Search over share of Ti replaced by Al for a given lattice parameter c in Ti2O3 (R-3c)

The aim is to find the share of Ti replaced by Al at which the lattice parameter c of Ti2O3 (R-3c) comes to 14.076 Å, within 0.050 Å, using PBE calculations in SIESTA. Calculations can be carried out only at the following settings: 0, 50, 75 and 100 %.

The search starts at 75 %, which gives 13.329 Å.

A second run at 0 % is needed, as the value is too low and one point does not show the direction. It gives 14.042 Å.

That result lies within the tolerance, so the search stops here after two runs.